Using r2SCAN+SOC in the unnamed code, we calculate the formation energy of 14 crystals of space group I4/mmm one by one until one reaches -0.864 eV/atom within 0.060 eV/atom.

Earlier calculations give the volume per atom of each candidate, as the table lists.

| candidate | volume per atom (Å³) |
|---|---|
| Pt3Mo | 15.143 |
| Hf4CN2 | 13.517 |
| Ti3WC4 | 10.100 |
| Tl2BC2 | 15.272 |
| Au3Pt | 16.788 |
| Zr4CN2 | 14.205 |
| TiIn2 | 21.067 |
| ZrNb3N4 | 11.046 |
| Ta8W | 17.773 |
| Ti3VC4 | 9.791 |
| Nb2W | 17.210 |
| AlCu5Au2 | 13.286 |
| Ti4CN2 | 10.996 |
| TaW5Mo2 | 16.051 |

Earlier work on crystals of space group I4/mmm shows the formation energy mostly rising together with the volume per atom, so candidates with a larger volume per atom are expected to have a higher formation energy.

The search starts with Ti3VC4 and yields -0.928 eV/atom.

The result falls short of the target. We therefore pick Ti3WC4, whose volume per atom is larger at 10.100 Å³, and obtain -0.846 eV/atom.

It is the crystal the search is after, so no further candidate is checked.